# Searching crystals of space group P4/mmm for a target minimum direct gap

One candidate at a time, r2SCAN+D3(BJ) calculations in GPAW 26.7.0 give the minimum direct gap of 10 crystals of space group P4/mmm, until one reaches 1.279 eV within 0.200 eV. A relaxation with PBE preceded these calculations and fixed the structures.

The mean atomic mass of each candidate is already known and listed below.

```
candidate   mean atomic mass (u)
SrCdF4                     46.00
Cs2SnPbCl6                 80.44
BaSrF4                     50.16
MgZnO2                     30.42
NaCuO                      34.18
Cs2GePbI6                 130.71
SrCaF4                     33.95
SrMgF4                     31.32
Cs2GePbCl6                 75.84
Cs2GePbBr6                102.51
```

Earlier results for crystals of space group P4/mmm show that those with a higher mean atomic mass mostly have a smaller minimum direct gap. This guides the choice among the candidates.

For Cs2GePbI6, calculated first, the result is 0.957 eV. The last value is too low. A lower mean atomic mass points to Cs2GePbBr6, at 102.51 u, which gives 1.229 eV. That settles the search: this crystal is the one wanted.